Aim: to find the strain along [111] under uniaxial stress at which the mean nearest-neighbour distance of SiGe5N8 (F-43m) reaches 1.890 Å, within 0.001 Å. Method: PBEsol calculations in Quantum ESPRESSO. Only the settings 0, +1.5, +3 and +4.5 % are available for the calculations.

Run 1, at 0 %, gives 1.884 Å.

At this stage the result is too low, and stretching a crystal usually moves its atoms apart. Setting +3 % is therefore run next. It gives 1.897 Å.

On a linear estimate the target lies at about +1.4 %. Of the settings available, +1.5 % is nearest. It gives 1.890 Å.

This is within the tolerance, and the search ends.